This search looks for the strain along [001] under uniaxial stress that brings the band gap of P3N5 (Imm2) to 2.60 eV, within 0.01 eV, using PBEsol in VASP 6.6.1. Calculations are available at -3.6, -2.4, -1.2 and 0 % and at no other settings.

The first run, at 0 %, gives 2.54 eV.

Since the first run was at the end of the range and already came out too low, the search can move in one direction only. −1.2 % gives 2.60 eV.

This is within the tolerance, so the search ends.